**The density of WMo2Si6 (C222) as a function of strain along [010] under uniaxial stress: search for the target value**

The strain along [010] under uniaxial stress at which the density of WMo2Si6 (C222) reaches 7.756 g/cm³ within 0.007 g/cm³ is sought. It is determined by PET-OMAD-S+D3(BJ) calculations with UPET 0.3.1. The settings available for runs are limited to -1.6, -0.8, 0, +0.8 and +1.6 %.

A first run is made at 0 %, giving 7.827 g/cm³. It is known that stretching a crystal usually lowers its density. With the current value too high, +1.6 % was therefore chosen next, and 7.753 g/cm³ was obtained. This result lies within the tolerance of the target value, so no further runs were made. Interpolating between the runs, a value of exactly 7.756 g/cm³ is expected at about +1.535 %.